At which biaxial strain in the (0001) plane does the strain normal to the plane of SnC (P6_3mc) come to −1.68 %, within 0.20 %? This is answered with calculations in the chgnet package, using CHGNet 0.3.0+D3(BJ). We can run calculations at the following settings only: -1.6, -0.8, +0.8 and +1.6 %.

The search starts at −1.6 %. The result is 1.98 %. The current value is too high. From physics, a crystal that is stretched in a plane usually gets thinner across it. The search therefore moves to −0.8 %. This run gives 1.03 %. The last two runs define a straight line. That line meets the target at about +1.48 %. The next run is at the nearest available setting, +1.6 %, and gives −1.68 %. This value is close enough to −1.68 %. The search ends after three runs.